## Tuning the mean nearest-neighbour distance of GaP (zinc blende) by biaxial strain in the (001) plane

Question: at which biaxial strain in the (001) plane does the mean nearest-neighbour distance of GaP (zinc blende) reach 2.3121 Å, within 0.0020 Å? Answered by calculations with LDA in ABINIT 10.8.3. Restriction: the setting is limited to -2.4, -1.2, 0, +1.2 and +2.4 %.

First run, at +2.4 %: 2.3538 Å. Result so far: too high. Known relation: stretching a crystal usually moves its atoms apart. Next setting accordingly: +1.2 %. Value: 2.3433 Å.

A straight line through the last two runs reaches the target at about -2.4 %. The nearest available setting is -2.4 %, which gives 2.3126 Å. 2.3126 Å at -2.4 % is within the tolerance. Search finished after three runs.